Search over pressure for a wanted density of Mg2Ge (antifluorite)

Calculations with PBE in Quantum ESPRESSO determine the pressure that brings the density of Mg2Ge (antifluorite) to 3.11 g/cm³ within 0.01 g/cm³. Only the settings 0, 0.5, 1 and 1.5 GPa are available for runs.

At 0 GPa the value is 3.05 g/cm³. As pressure raises the density, a value that is too low points to 1 GPa. That run gives 3.11 g/cm³. That matches 3.11 g/cm³ within tolerance, and the search stops here, after two runs.